## Finding the strain along [001] under uniaxial stress that gives BaTe (rock salt) a target band gap

This search asks at which strain along [001] under uniaxial stress the band gap of BaTe (rock salt) reaches 2.649 eV, within 0.005 eV. PBEsol0 calculations in PySCF 2.15.1 answer it. The crystal structures come from an earlier relaxation with PBE. A run is possible at -2.4, -1.2, 0, +1.2 and +2.4 %, and at no setting in between or beyond.

A first run at 0 % returns 2.731 eV.

That is too high, and one run does not show which way to go, so a second run follows at +2.4 %. It gives 2.758 eV.

We reverse the direction and run at -2.4 %, which returns 2.649 eV.

This lies within the tolerance, so the search stops.

All runs mentioned above appear in the table below, from first to last.

```
strain (%)  band gap (eV)
0                   2.731
2.4                 2.758
-2.4                2.649
```